We search for the share of Ge replaced by Si that brings the mean nearest-neighbour distance of ZnGeAs2 (Ama2) to 2.3793 Å. The tolerance is 0.0030 Å. All runs use PBEsol in GPAW 26.7.0. Calculations can be done for 0, 25, 50, 75 and 100 % and for no other setting.

A run at 75 % comes first. It gives 2.3715 Å. This lies below the target. A second run at 100 % should show which way to go. It yields 2.3640 Å. By a linear estimate, the target lies at about 49 %. The next run is at 50 %, the nearest available setting. It yields 2.3802 Å. The tolerance is met, so the search ends. It took three runs in total.